## A search over crystals that contain molybdenum for a chosen Young's modulus

In this exercise we look among 15 crystals that contain molybdenum for one with a Young's modulus of 310 GPa, within 10 GPa. The Young's modulus is calculated for one candidate at a time with SevenNet-0 in SevenNet 0.13.0. Earlier calculations already give the volume per atom for each candidate, as listed in the following table.

| candidate | structure | volume per atom (Å³) |
|---|---|---|
| WMo2N3 | P6_3/mmc | 10.25 |
| Ti3Mo2 | R-3m | 16.07 |
| VNiMo2Si2 | Pmma | 13.55 |
| WMoO6 | P4/mmm | 14.34 |
| W5Mo3 | P2 | 16.15 |
| Cr3MoO8 | Cmmm | 10.65 |
| WMo7N8 | Cm | 10.29 |
| CrMo5N6 | C2/m | 9.97 |
| TaRh6Mo | P-6m2 | 14.71 |
| AlCo2Mo | P4/mmm | 12.29 |
| Ti2MoGe2 | P4/mbm | 15.88 |
| NbMoSi4 | P4/mmm | 14.31 |
| Ti4MoCN4 | Imm2 | 9.76 |
| AlPtMo6 | Pm-3 | 15.63 |
| W2MoSi6 | Fmmm | 13.68 |

The choice of candidates is guided by earlier results for crystals that contain molybdenum, in which a larger volume per atom mostly comes with a lower Young's modulus. Our first choice is Ti3Mo2. Its Young's modulus is 85 GPa. That falls short of the target, so we move to Cr3MoO8, which has a smaller volume per atom of 10.65 Å³. The calculation gives 151 GPa. The result lies below the target. Following the rule of thumb, we pick a crystal whose volume per atom is smaller, namely Ti4MoCN4 (9.76 Å³), and obtain 313 GPa. That makes this crystal the one sought, and no further candidates need to be checked.